### Choice of a crystal among crystals that contain phosphorus by mean nearest-neighbour distance

Which of 14 crystals that contain phosphorus has a mean nearest-neighbour distance of 2.0758 Å, within 0.0400 Å? The mean nearest-neighbour distance is calculated with PBE in VASP 6.6.1, one candidate at a time. The mean atomic mass of each candidate is already known:

```
candidate   structure  mean atomic mass (u)
Al3GaPN3         P3m1                  28.0
AlGa3Bi2P2       Amm2                  89.5
Al3SbAsP         Imm2                  51.4
AlIn5P6          Immm                  65.6
Ba6Bi2PN        P-6m2                 128.7
ScAlP2           R-3m                  33.5
Ca3Hg3AsP2      P-62m                  95.4
Cs2TaAsP         Immm                 110.5
B5SbAs2P2       I-4m2                  38.8
Al8GaInP10         Cm                  35.5
Al4AsPSe3       P-6m2                  50.1
ZrHfAs2P2          Pm                  80.3
Ca3Ag3BiP2        P-6                  79.4
B6AsP2N3         P31m                  20.3
```

The search is guided by a trend seen in earlier results for crystals that contain phosphorus: where the mean atomic mass is higher, the mean nearest-neighbour distance is mostly larger as well.

Starting with Ba6Bi2PN, the result is 3.0548 Å.

The result is too high. A crystal with a lower mean atomic mass follows, B5SbAs2P2 at 38.8 u, and gives 2.0574 Å.

This crystal meets the target of 2.0758 Å within the tolerance and is the one that was looked for.